The biaxial strain in the (001) plane is varied until the mean nearest-neighbour distance of SiSn3C4 (P-43m), calculated with PBE in the unnamed plane-wave code, lies within 0.002 Å of 2.025 Å. Calculations are available only at -2.4, -1.2, 0, +1.2 and +2.4 %.

The first run, at 0 %, gives 2.034 Å.

So far the result is too high, and stretching a crystal usually moves its atoms apart. The search therefore continues with -1.2 %, giving 2.025 Å.

That lies close enough to the target of 2.025 Å, and the search stops here.